This search looks for the biaxial strain in the (001) plane that brings the strain normal to the plane of Ba2LaCu3O7 (Pmmm) to 1.208 %, within 0.200 %, using CHGNet 0.3.0 in the chgnet package. Possible settings: -1.6, -0.8, +0.8 and +1.6 % only.

The first run, at +0.8 %, gives −0.814 %. Next run: −0.8 %, chosen because the value is too low and a crystal that is stretched in a plane usually gets thinner across it. It gives 0.906 %. Not far enough yet. The next run, further along at −1.6 %, gives 1.745 %. Search ends without a match. 1.208 % lies between the results of the neighbours −1.6 % and −0.8 %, yet both miss the tolerance. −0.8 % comes closest at 0.906 %, and linear interpolation puts the target near −1.09 %.